This search determines the biaxial strain in the (0001) plane that brings the strain normal to the plane of Pd2TeSe (P-6m2) to 2.3 % (tolerance 0.2 %). Each run is a PBE calculation in VASP. Runs are available only at -2, -1, +1 and +2 %.

At -1 %, the starting point, the result is 1.1 %. The result so far is too low. Since a crystal that is stretched in a plane usually gets thinner across it, the next run uses -2 %, which gives 2.4 %.

The result matches the target of 2.3 % within the tolerance, so the search stops after two runs. Interpolation gives about -1.92 % as the setting for exactly 2.3 %.